The aim here is to find the biaxial strain in the (100) plane at which Cd2Hg2Te3S (Pm) has a strain normal to the plane of -3.529 %, within 0.400 %. The strain normal to the plane was calculated with PBE+D3(BJ) in VASP. Runs could be performed only at -2.4, -1.2, +1.2 and +2.4 %.

The first run, at -2.4 %, gives 3.435 %. At this point the value is too high. It is known that a crystal that is stretched in a plane usually gets thinner across it. Following this, we chose +1.2 %, which gives -1.803 %. A straight line through the last two runs reaches the target at about +2.4 %. The nearest available setting is +2.4 %, which gives -3.748 %. This value is close enough to the target of -3.529 %, and no further runs are needed.